# Single layers: locating a target electron affinity

The target is an electron affinity of 2.36 eV, within 0.07 eV, among 13 single layers. Each candidate is calculated in turn with HSE06+D3(BJ), using VASP. The crystal structures had been relaxed with PBEsol before these calculations. Earlier calculations give the band gap of each candidate, as listed below.

| candidate | band gap (eV) |
|---|---|
| CdBi2Se4 | 1.4 |
| Bi2Se3 | 1.5 |
| SrBi2Se4 | 1.8 |
| BiAsN2F2 | 3.5 |
| Al2SeS | 2.8 |
| BiPN2F2 | 3.7 |
| PbBi2Se4 | 1.3 |
| Bi2Sb4Se9 | 1.1 |
| Al4Te2SeS | 2.5 |
| Bi5SbSe9 | 1.3 |
| BiSb5Se9 | 1.0 |
| Al3GaTe2SeS | 2.5 |
| BiSbN2F2 | 2.9 |

For single layers, earlier results show that the electron affinity is mostly smaller where the band gap is larger. This rule guides which candidate comes next.

Starting with BiAsN2F2 gives 3.19 eV. Since the result exceeds the target, BiPN2F2 follows, its band gap being larger at 3.7 eV. The result is 2.32 eV. This is the crystal the search was looking for, found after two runs.